For Zn4CdS5 (P3m1), the biaxial strain in the (0001) plane is sought at which the volume per atom comes to 21.165 Å³, with a tolerance of 0.040 Å³. Each run is a Stillinger-Weber calculation in LAMMPS. Calculations are available only at -2, -1, 0, +1 and +2 %.

At 0 %, the starting point, the value is 20.725 Å³. So far the value is too low. It is known that stretching a crystal usually gives it more volume. The next run accordingly used +2 % and obtained 21.170 Å³. This lies within the tolerance, and the search ends after two runs.